Which of the crystals of space group P4/mmm has the maximum zone-centre phonon frequency without LO shift we need

I looked for one of 9 crystals of space group P4/mmm with a maximum zone-centre phonon frequency without LO shift of 373.74 cm⁻¹ within 20.00 cm⁻¹, calculating the candidates one by one with SevenNet-l3i5 in SevenNet.

Here are the volumes per atom of the candidates, as known from previous calculations:

```
candidate  volume per atom (Å³)
TaGaSn2O6                  12.8
SrTiAl2O6                  10.0
LaAlGa2S6                  21.2
LuAl2InO6                  10.0
Cu6AuSn                    13.9
Ti2MnFe                    13.1
TiNiSi2                    12.9
Ba2GaSbO6                  13.9
K2TaSbO6                   13.0
```

For crystals of space group P4/mmm, previous results suggest that where the volume per atom is larger, the maximum zone-centre phonon frequency without LO shift is mostly lower. I let that guide the search.

1. I started with K2TaSbO6, which came out at 762.12 cm⁻¹.
2. Since the result is above the target, I picked LaAlGa2S6, whose volume per atom is larger, at 21.2 Å³. It came out at 366.35 cm⁻¹.

This crystal fits the target, so no further candidates needed checking.